Calculations with revPBE+D3(BJ) in CP2K 2026.2 were run to find the strain along [100] under uniaxial stress that brings the band gap of GaIn3Se4 (Pm) to 0.55 eV, within 0.01 eV. The crystal structures were relaxed with PBE+D3(BJ) before these calculations. At present, runs can be set up at -3.6, -2.4, -1.2 and 0 % only.

With the first setting, 0 %, the value is 0.40 eV.

Because the opening run already used the outermost setting and came out too low, the search could move in one direction only. The next run used −2.4 %, with the result 0.55 eV. The target of 0.55 eV is met within the tolerance, and no further runs are needed.